### Crystals that contain cadmium: screening by formation energy

Candidates are 10 crystals that contain cadmium. Want formation energy at −1.822 eV/atom, within 0.060 eV/atom. PBE in GPAW 26.7.0, one at a time. Known mean atomic mass for each candidate:

```
candidate    structure  mean atomic mass (u)
ZnCd3S4             Cm                  66.4
Ba3V2CdO9        P-3m1                  51.4
Mg6Zn3CdO10         Pm                  30.7
Cd2P2O7           C2/m                  36.3
Mn2CdSnO6           R3                  43.7
Cd3CoSe4          Amm2                  89.0
CdSn2O5           Cmcm                  53.7
ScCd2CuS4        I-42m                  57.7
MgCd5Te5Se          Cm                 108.6
ZnCd4O5           I4/m                  59.5
```

We pick using a trend seen before in crystals that contain cadmium. Those with a higher mean atomic mass mostly have a higher formation energy. The trend is not assumed beyond crystals that contain cadmium. Run 1 is ScCd2CuS4. Its formation energy comes out at −0.901 eV/atom. Over target, so lower mean atomic mass next. Candidate Mg6Zn3CdO10, mean atomic mass 30.7 u. Result: −2.070 eV/atom. Linear estimate: mean atomic mass near 36.4 u. Nearest remaining candidate is Cd2P2O7, at 36.3 u. Got −1.839 eV/atom. This is the crystal we were looking for. The search ends.